Finding the biaxial strain in the (110) plane at which Ni3Pt (Cu3Au type) reached the volume per atom we wanted

The question was at which biaxial strain in the (110) plane the volume per atom of Ni3Pt (Cu3Au type) would reach 12.03 Å³, within 0.03 Å³, and we answered it with r2SCAN calculations in the unnamed code. Only the settings -2, -1, 0, +1 and +2 % are admissible for the calculations.

Our first try was at -1 %, which came out at 11.76 Å³. Since stretching a crystal usually gives it more volume, and our value was too low, we went to 0 % next. It came out at 11.89 Å³.

We drew a straight line through the last two points, which hit the target near +1.1 %. We ran at +1 %, the closest setting we had, and got 12.03 Å³. That landed within the tolerance, which ended the search.